Using PET-MAD-S 1.6 in UPET 0.3.1, we calculate the Young's modulus of 11 crystals that contain phosphorus one by one until a value of 106.2 GPa, within 10.0 GPa, is found. Values of the volume per atom are already available for all candidates from earlier calculations and are summarized in the following table.

```
candidate,volume per atom (Å³)
NiP2 (Pa-3),13.5
In3TlAs3P (Amm2),28.3
Zn2Si2SbAsP2 (P1),21.5
GaIn6P7 (R3m),24.9
In3As2P (P3m1),27.5
In2PN (Pmc2_1),20.1
GaAlP2 (P-4m2),20.4
Zn2GaPN4 (I-4),10.6
BP (zinc blende),11.7
W2Mo2BP (P2_1),14.0
AlB6P7 (R3m),12.7
```

Earlier results for crystals that contain phosphorus show a tendency for the Young's modulus to be lower when the volume per atom is larger. This is used to guide the selection.

1. A first calculation for GaAlP2 yields 120.3 GPa.
2. This is too high, so a crystal with a larger volume per atom comes next: Zn2Si2SbAsP2, whose volume per atom is 21.5 Å³. It gives 110.9 GPa.

The search thus ends with this crystal, which meets the target within the tolerance.